# Screening of crystals that contain platinum for a target density

The task was to find which of 11 crystals that contain platinum had a density of 6.1 g/cm³, within 0.3 g/cm³. The density was calculated with rev-vdW-DF2 in VASP for one candidate at a time.

For all candidates, the mean atomic mass was already available, as shown in the table.

| candidate | structure | mean atomic mass (u) |
|---|---|---|
| TiAlPt2 | P4/mmm | 116.3 |
| Au3Pt | Cu3Au type | 196.5 |
| HfPt2SnTe8 | P2/m | 142.3 |
| Pt3Te2Se4 | P-3m1 | 128.5 |
| ZnPtO2 | P4/nmm | 73.1 |
| PtMoS4 | P-6m2 | 69.9 |
| PtTe2 | CdI2 type | 150.1 |
| ZrPtSnSe6 | R3 | 97.6 |
| HfPtTeSe3 | Pm | 123.0 |
| PtReSnS6 | P3m1 | 76.9 |
| PtGeSb2Te5 | P3m1 | 127.7 |

Earlier results showed a trend for crystals that contain platinum: those with a higher mean atomic mass mostly had a higher density. This guided which candidate was tried.

1. For the first candidate, Pt3Te2Se4, the density was 9.7 g/cm³.
2. Since the result was above the target, I moved to a lower mean atomic mass and took PtReSnS6 (76.9 u). This gave 6.5 g/cm³.
3. A straight line through the last two results put the target at a mean atomic mass of about 70.5 u. Of the remaining candidates, PtMoS4 came closest, with 69.9 u, and it gave 6.2 g/cm³.

This identified the crystal that had been sought, so no more candidates were checked.